Among 14 crystals of space group I-42m, I searched for one with an effective electron mass of 0.383 mₑ, to within 0.090 mₑ, calculating candidates one by one with PBEsol in VASP. For reference, here is the minimum direct gap of every candidate from earlier calculations.

| candidate | minimum direct gap (eV) |
|---|---|
| Li3NbO4 | 5.31 |
| ZrHf2TiO8 | 3.49 |
| ScZr2AgO6 | 1.98 |
| KTl2AsO4 | 0.92 |
| Zr3HfO8 | 4.11 |
| Zn2InAgS4 | 0.99 |
| CsLuSn2O6 | 0.88 |
| MgZn3S4 | 2.35 |
| AlCd2AgS4 | 1.29 |
| GaCd2AgTe4 | 0.44 |
| SrCaSn2O6 | 2.04 |
| LaYGa2O6 | 3.63 |
| MgZn3O4 | 1.26 |
| MgZn3Se4 | 1.52 |

The choice is guided by earlier results for crystals of space group I-42m, where a larger minimum direct gap has mostly come with a larger effective electron mass. Starting with Zn2InAgS4, I obtain an effective electron mass of 0.127 mₑ. That is too low, so I take a crystal with a larger minimum direct gap: AlCd2AgS4, with 1.29 eV. It gives 0.165 mₑ. The last two results define a straight line that reaches the target at a minimum direct gap of about 3.01 eV. Of the candidates not yet calculated, ZrHf2TiO8 (3.49 eV) is closest, and its result is 2.740 mₑ. Going by a straight line through the last two results, the target lies near a minimum direct gap of 1.48 eV. The closest remaining candidate is MgZn3Se4, at 1.52 eV, which gives 0.116 mₑ. Drawing a straight line through the two most recent results, the target corresponds to a minimum direct gap of roughly 1.72 eV. Of the candidates left, ScZr2AgO6 (1.98 eV) is nearest, and its result is 0.420 mₑ. This is the crystal I was looking for.